**Which strain along [0001] under uniaxial stress brings W5Mo2N7 (P-6m2) to the wanted mean nearest-neighbour distance**

To find the strain along [0001] under uniaxial stress at which the mean nearest-neighbour distance of W5Mo2N7 (P-6m2) comes to 2.184 Å (within 0.001 Å), I did a series of PET-OMat-S calculations with UPET 0.3.1. For the setting itself, the options are limited to -2, -1, 0, +1 and +2 %.

The first run, at 0 %, gave 2.188 Å. With the current value too high, and given that stretching a crystal usually moves its atoms apart, the sensible next step was −1 %. It produced 2.184 Å. That was close enough, so the search ended after two runs.